Among 9 crystals that contain aluminium, the aim is to find one whose effective electron mass is 0.041 mₑ, within 0.010 mₑ. Each candidate is calculated in turn with PBEsol using VASP. For each candidate, the band gap is already known from earlier calculations:

```
candidate      structure  band gap (eV)
Al6GaInN8           C2/m           2.37
Y3AlGa3InN8         C222           1.71
AlGa5As6              Pm           0.60
ScAlGa4In2S12         P1           1.16
Al4GaAs2P3           R3m           0.97
AlGa3As3P           Amm2           0.87
YAlAs2              P3m1           0.86
Al3GaCd2S8            C2           2.59
NaLiAl2O4           C2/m           5.51
```

The choice is guided by a trend seen in earlier results for crystals that contain aluminium: those with a larger band gap mostly show a larger effective electron mass.

First, AlGa3As3P is calculated. Its effective electron mass is 0.070 mₑ.

Too high, so AlGa5As6 is tried next, with a smaller band gap of 0.60 eV. Its result is 0.038 mₑ.

This crystal is the one that was looked for, so the search ends after two runs.